The biaxial strain in the (001) plane required for the in-plane stress of Li6Hf2O7 (C2/c) to reach -4.25 GPa, within a tolerance of 0.80 GPa, is located by a series of PET-OMat-S runs in UPET 0.3.1. The search was confined to the discrete settings -3, -1.5, +1.5 and +3 %.

The first run, at +1.5 %, gives 3.79 GPa. Because more stretching needs more tensile stress and the current value was too high, -1.5 % was chosen for the next run, giving -4.30 GPa. The result falls within the tolerance, and the search was terminated at this point. The setting corresponding to exactly -4.25 GPa is estimated by interpolation at roughly -1.48 %.